Among 10 crystals of space group F-43m, a crystal with a band gap of 1.070 eV within 0.050 eV is sought. The candidates are calculated one after another with PBE in FLEUR. Prior to these calculations, the structures were relaxed with PBEsol. Each candidate's mean atomic mass, already known, is given in the table below.

```
candidate,mean atomic mass (u)
Hf5SiN8,74
Li2CuSb,50
BaTaSbO6,60
Li2AuSb,83
MgAgAuSn,112
MgTaZnRe,114
Li2AgSb,61
LiTlCuAu,118
BaSrFeH6,32
AlInBi2,140
```

Among crystals of space group F-43m, a higher mean atomic mass has been found in earlier results to go mostly with a smaller band gap, and the selection was guided accordingly.

1. The first candidate is MgTaZnRe, for which a band gap of 0.000 eV is obtained.
2. This result is too low, so a crystal with a lower mean atomic mass is taken next: Hf5SiN8, with a mean atomic mass of 74 u. It gives 1.039 eV.

The target of 1.070 eV is reached within the tolerance, and the search was completed after two runs with this crystal.